Our goal is to find, among 12 films that contain selenium, a crystal with an electron affinity of 4.106 eV, to within 0.080 eV. The electron affinity is calculated with r2SCAN in GPAW, one candidate at a time. From earlier calculations, we already know the band gap of each candidate:

| candidate | crystal structure | film | band gap (eV) |
|---|---|---|---|
| CaSe(001) | rock salt | 8.8 Å | 2.75 |
| ZnSe(10-10) | P6_3mc | 10.3 Å | 1.92 |
| Zn4SeS3(11-20) | P3m1 | 3.8 Å | 3.55 |
| MgPbTeSe(11-20) | R3m | 4.3 Å | 2.28 |
| Cd5Se2S3(010) | Cm | 8.4 Å | 1.92 |
| CuBiSeO(100) | P4/nmm | 9.7 Å | 0.18 |
| Pb5SeS4(100) | C2/m | 18.5 Å | 0.84 |
| CdPbSeS(11-20) | P3m1 | 8.1 Å | 1.75 |
| SrSe(110) | rock salt | 11.0 Å | 2.14 |
| TlCuSe2(110) | I-42d | 4.1 Å | 0.40 |
| Pb2TeSe(110) | P4mm | 6.3 Å | 1.33 |
| Zn2BeSeS2(11-20) | P3m1 | 5.6 Å | 2.65 |

To choose the next candidate, we lean on earlier results for films that contain selenium, which show that those with a larger band gap mostly have a smaller electron affinity. We start with SrSe(110), and its electron affinity comes out as 2.051 eV. This is below the target. The next crystal is CuBiSeO(100), whose band gap of 0.18 eV is smaller. It gives 4.069 eV. This is the crystal we were looking for, so the search ends here.